To find the biaxial strain in the (001) plane for which the strain normal to the plane of CrOsO6 (P4/mbm) is 0.07 % (within 0.01 %), I ran a series of PBEsol calculations in SIESTA. Only -1, -0.5, +0.5 and +1 % can be used as settings.

The first run, at +1 %, gives -0.07 %. I found the value to be too low. As a crystal that is stretched in a plane usually gets thinner across it, the next setting to try was +0.5 %, and it gave -0.03 %. The change was in the right direction but too small. Going further, to -0.5 %, gives 0.03 %. A linear estimate from the last two points gives about -1.17 %, so I chose the nearest available setting, -1 %. This yields 0.07 %. This falls within the tolerance, which ends the search after four runs.

The following table gives the complete sequence of runs described above.

```
strain (%)  normal strain (%)
1                       -0.07
0.5                     -0.03
-0.5                     0.03
-1                       0.07
```